Which of 10 crystals that contain gallium has a formation energy of -0.35 eV/atom, within 0.07 eV/atom? We calculate the formation energy for one candidate at a time, with MS1 in VASP 6.6.1. The table below lists the volume per atom of every candidate, taken from earlier calculations.

| candidate | structure | volume per atom (Å³) |
|---|---|---|
| Ti2GaMo | P4/mmm | 15.8 |
| Sc3GaInN5 | R3m | 11.4 |
| Ba3Ga2O6 | I4/mmm | 15.6 |
| GdGa3O6 | C2/m | 12.6 |
| Hf3Ga2 | P4/mbm | 18.9 |
| SrGa2Pt3 | P6/mmm | 18.1 |
| SrGa2Ag3 | P6/mmm | 20.6 |
| Ga2Ru | Fddd | 13.9 |
| SrGa2Ir3 | P6/mmm | 17.5 |
| SrGa2Au3 | P6/mmm | 20.2 |

For crystals that contain gallium, earlier results suggest that the formation energy is mostly higher when the volume per atom is larger. We let this guide the search. First comes SrGa2Ir3: -0.45 eV/atom. Since the value is too low, the next candidate has a larger volume per atom: Hf3Ga2 with 18.9 Å³, giving -0.50 eV/atom. Against the rule of thumb, Hf3Ga2 took us away from the target. The volume per atom alone does not decide the result, so the search goes on. Since the value is too low, the next candidate has a larger volume per atom: SrGa2Au3 with 20.2 Å³, giving -0.58 eV/atom. The result for SrGa2Au3 moved away from the target, against the rule of thumb, so volume per atom is not all that counts. We continue the search. Since the value is too low, the next candidate has a larger volume per atom: SrGa2Ag3 with 20.6 Å³, giving -0.31 eV/atom. This is the crystal we were looking for.